**Candidates from crystals that contain scandium for a given band gap**

Question: which of 14 crystals that contain scandium has a band gap of 0.996 eV, within 0.100 eV? The band gap is calculated for one candidate at a time, with LAK in VASP.

Earlier calculations give the mean nearest-neighbour distance of each candidate:

| candidate | structure | mean nearest-neighbour distance (Å) |
|---|---|---|
| ScSbO4 | Cmmm | 2.0018 |
| Y2Sc2InN5 | R-3m | 2.3490 |
| ScAl2InO6 | R3 | 1.9297 |
| BaSrScNbO6 | R3 | 2.1745 |
| Sc2AlN3 | P-3m1 | 2.1763 |
| Sc6AsN5 | P31m | 2.1559 |
| KScHf2O6 | I-42m | 2.1551 |
| Sc3InN4 | Pm-3m | 2.2916 |
| Sr2ScNbO6 | I4/m | 2.1378 |
| ScAlN2 | P4/mmm | 2.1697 |
| La2ScGaO6 | Fm-3m | 2.1389 |
| ScP | rock salt | 2.6813 |
| ScAl2GaO6 | P-3m1 | 1.9100 |
| ScTaO4 | P2_1 | 2.0244 |

Among crystals that contain scandium, a larger mean nearest-neighbour distance mostly goes with a smaller band gap, according to earlier results. The choice follows this.

Beginning with ScTaO4 gives 3.827 eV.

The result is above target. Next comes Sc3InN4, whose mean nearest-neighbour distance is larger at 2.2916 Å, and it gives 1.076 eV.

This crystal fits the target, and the search ends after two runs.